The goal is a density of states near the Fermi level of 0.363 states/eV per atom, within 0.010 states/eV per atom. The candidates are 8 crystals that contain niobium. We compute them one by one using LDA in Quantum ESPRESSO.

From earlier calculations, we already know the volume per atom of each candidate. Here they are.

```
candidate	structure	volume per atom (Å³)
NbAs	rock salt	17.418
ZrNbN2	P-6m2	10.856
NbO	Pm-3m	12.035
TaNbSi	P3m1	16.815
TiNbC	R3m	13.044
NbP	rock salt	15.556
NbPbO3	cubic perovskite	12.877
Ca2TiNbO6	P4/mmm	11.740
```

Earlier results give us a hint for crystals that contain niobium. Those with a larger volume per atom mostly have a higher density of states near the Fermi level as well. We let this guide the choice.

We calculate TiNbC first and get 0.725 states/eV per atom.

That is too high. So we want a crystal whose volume per atom is smaller. We take Ca2TiNbO6, with a volume per atom of 11.740 Å³. It gives 0.181 states/eV per atom.

Fit a line through the two latest results. It suggests a volume per atom of roughly 12.176 Å³. Among the rest, NbO is closest with 12.035 Å³. That gives 0.373 states/eV per atom.

This meets 0.363 states/eV per atom within the tolerance. So the search has found its crystal.